From 16 films with (11-20) faces, a crystal with an ionisation energy of 5.31 eV, within 0.07 eV, is to be found. Candidates are calculated singly with RPBE in VASP 6.6.1. Relaxation of the crystal structures had been carried out with PBE in advance. Values of band gap already calculated for the candidates are collected in the following table.

```
candidate,crystal structure,film,band gap (eV)
SiGe2C(11-20),P3m1,7.2 Å,0.237
Ga2SbAs(11-20),R3m,8.5 Å,0.820
Ga2InAs2P(11-20),P3m1,10.3 Å,1.021
AlInCdO4(11-20),R3m,8.4 Å,1.215
AlInO3(11-20),R3c,10.4 Å,1.825
SrCaBr4(11-20),R-3m,10.4 Å,3.875
GaInSbAs(11-20),R3m,8.8 Å,0.763
BeGeAs2(11-20),R3m,3.9 Å,0.986
InBP2(11-20),R3m,3.7 Å,1.218
Pb2TeSe(11-20),R-3m,9.0 Å,1.108
AlInAsP(11-20),P3m1,10.3 Å,1.304
YAlO3(11-20),R-3c,10.6 Å,4.064
Ge3Sn(11-20),R3m,"6.4 Å, H-capped",0.999
AlGa2N3(11-20),P3m1,8.0 Å,1.644
SiGe5(11-20),P3m1,"6.1 Å, H-capped",1.351
PbAs2O6(11-20),P-31m,10.0 Å,2.883
```

For films with (11-20) faces, earlier calculations indicate that the ionisation energy is mostly higher where the band gap is larger. Candidates are selected with this in mind.

The search starts with Ga2SbAs(11-20), for which 4.65 eV is obtained. This is too low, so a crystal with a larger band gap is taken next: AlInO3(11-20), with 1.825 eV. It gives 6.45 eV. A straight line through the last two points meets the target at a band gap of about 1.188 eV. The nearest remaining crystal is AlInCdO4(11-20) (1.215 eV), which gives 5.66 eV. From a straight line through the two latest results, a band gap of about 0.945 eV is expected. Of the remaining crystals, BeGeAs2(11-20) (0.986 eV) is nearest, giving 5.27 eV. With four runs made in total, this crystal is identified as the one sought.